### Finding the pressure at which OsTcO6 (P4/mmm) reaches a target density

Which pressure gives OsTcO6 (P4/mmm) a density of 6.33 g/cm³? We accept results within 0.02 g/cm³. The calculations use VASP 6.6.1 with PBEsol. Only a fixed set of settings can be used. These are 0, 4, 8 and 16 GPa.

We begin with 0 GPa and obtain 6.14 g/cm³. With the value too low, and knowing that pressure raises the density, we choose 4 GPa. This run gives 6.24 g/cm³. We draw a straight line through the last two results. It meets the target near 7.6 GPa. We run at 8 GPa, the closest setting, and get 6.33 g/cm³. This meets the target. The search is over after three runs.